The lattice parameter a of ScTaPb2O6 (P4/mmm) is to reach 4.0272 Å within 0.0030 Å. The pressure needed is found by calculations with r2SCAN in VASP 6.6.1. Calculations can be run at 0, 2, 4 and 8 GPa and at no other settings.

The first run, at 0 GPa, gives 4.0564 Å. The value so far is too high. Since pressure usually shortens the lattice parameters, the next setting is 4 GPa, which gives 4.0288 Å. That matches 4.0272 Å within tolerance, and the search stops here, after two runs.